**Finding a crystal among films with (100) faces that contain oxygen that has the wanted ionisation energy**

Question: which of 8 films with (100) faces that contain oxygen reaches an ionisation energy of 8.62 eV, to within 0.10 eV? Candidates are run one after another with PBE in VASP. Earlier calculations have already provided the mean nearest-neighbour distance for all candidates. They are:

```
candidate,crystal structure,film,mean nearest-neighbour distance (Å)
Na2HgO2(100),I4/mmm,5.2 Å,2.07
ZnSnO3(100),C2/m,6.3 Å,1.98
ZnO(100),P4_2/mnm,8.4 Å,1.92
CO2(100),P4_12_12,6.1 Å,1.29
MgTa2O6(100),P4_2/mnm,7.2 Å,1.93
TaNbO5(100),Pmn2_1,9.6 Å,1.88
SiO2(100),–,"8 Å, O at the surface",1.74
SrZrO3(100),Pnma,8.8 Å,2.13
```

For films with (100) faces that contain oxygen, earlier results point to a rule: a larger mean nearest-neighbour distance usually means a lower ionisation energy. That guides the choice of candidates.

First up is MgTa2O6(100). Its ionisation energy comes out at 7.97 eV. Since that is too low, we pick TaNbO5(100), whose mean nearest-neighbour distance is smaller at 1.88 Å. Its result is 6.22 eV. With TaNbO5(100), the result moved away from the target instead of toward it. The mean nearest-neighbour distance isn't all that counts, so we go on with the search. Since that is too low, we pick SiO2(100), whose mean nearest-neighbour distance is smaller at 1.74 Å. Its result is 8.65 eV. This crystal is the one we were after, and the search ends.